## Searching crystals of four elements for a target formation energy

Among 8 crystals of four elements, we look for a formation energy of −0.185 eV/atom within 0.040 eV/atom. Candidates are run one after another with PBE in VASP.

Below, every candidate appears with its known mean atomic mass.

| candidate | mean atomic mass (u) |
|---|---|
| TaNb5CN2 (Cm) | 76 |
| Al2Ga2BP5 (R3m) | 36 |
| HfTi2NiSi4 (Pm) | 56 |
| NaRu2BiO6 (Cmm2) | 53 |
| NaNi2PdSb2 (Cmmm) | 82 |
| HoV6Si2Pb4 (P6/mmm) | 104 |
| Ti4Co2Si2Ge3 (Ibam) | 53 |
| ScAlAg2O4 (P-6m2) | 44 |

The choice is guided by earlier results for crystals of four elements: where the mean atomic mass is higher, the formation energy is mostly higher as well. We start with TaNb5CN2, which gives −0.837 eV/atom. Below target, so we choose a higher mean atomic mass. HoV6Si2Pb4 (104 u) gives −0.100 eV/atom. Above target, so we choose a lower mean atomic mass. NaNi2PdSb2 (82 u) gives −0.177 eV/atom. Here the search ends, since this is the crystal that was looked for.